# How to search crystals that contain molybdenum for a target density of states near the Fermi level

Our goal is a crystal with a density of states near the Fermi level of 0.39 states/eV per atom, within 0.02 states/eV per atom, chosen from 10 crystals that contain molybdenum. The calculations use RPBE in VASP 6.6.1, and we run them for one candidate at a time. The crystal structures used here were relaxed beforehand with a different method, PBE. For each candidate, the mean atomic mass is already available. The table below lists it.

| candidate | structure | mean atomic mass (u) |
|---|---|---|
| SrMoO3 | cubic perovskite | 46.31 |
| MoP | WC type | 63.46 |
| NbMoN2 | P6_3/mmc | 54.22 |
| WMoN2 | P-6m2 | 76.95 |
| Na2ReMoO6 | R-3 | 42.41 |
| TaCo6Mo | P4/mmm | 78.81 |
| MoSiGe | Cmmm | 65.55 |
| TiMoN2 | P3m1 | 42.96 |
| Ru2Mo | cubic Laves | 99.36 |
| Co6WMo | P4/mmm | 79.17 |

Let us use what is already known about crystals that contain molybdenum. For these crystals, earlier results show that a higher mean atomic mass mostly comes with a higher density of states near the Fermi level, and this helps us decide which candidate to try. We begin the search with Ru2Mo. The result is 1.42 states/eV per atom. To bring the value down, a crystal with a lower mean atomic mass is needed. SrMoO3, with a mean atomic mass of 46.31 u, gives 0.38 states/eV per atom. The result for SrMoO3, 0.38 states/eV per atom, meets the target of 0.39 states/eV per atom. The search is finished after two runs.